Task: find the biaxial strain in the (100) plane at which NbAl3Mo4 (P4/mmm) has a volume per atom of 15.552 Å³ (tolerance 0.020 Å³). Calculations are run with PET-OMat-S in UPET. Calculations can be carried out at -1.5, -1, -0.5 and 0 % and at no other settings.

The first run is made at 0 %. Result: 15.914 Å³.
Because stretching a crystal usually gives it more volume, and the value obtained so far is too high, the search was moved to -0.5 %. This run gave 15.793 Å³.
By a straight line through the two latest results, the target lies at about -1.50 %. The run at -1.5 %, nearest to it, gives 15.559 Å³.
The result lies within the tolerance of the target, so the search was ended after three runs.